## Setting the lattice parameter b of NbRuW2O8 (Cmmm) by means of pressure

The target is a lattice parameter b of 6.8677 Å for NbRuW2O8 (Cmmm), with a tolerance of 0.0050 Å. The setting varied is the pressure. Each run uses PET-MAD-S 1.6 in UPET. Calculations are available only at 0, 3, 6, 9 and 12 GPa.

The first run is at 9 GPa. It gives 6.8404 Å. A result that is too low calls for a change of setting. The change is chosen because pressure usually shortens the lattice parameters. 6 GPa is taken next. It yields 6.8652 Å. This is within the tolerance. The search ends here.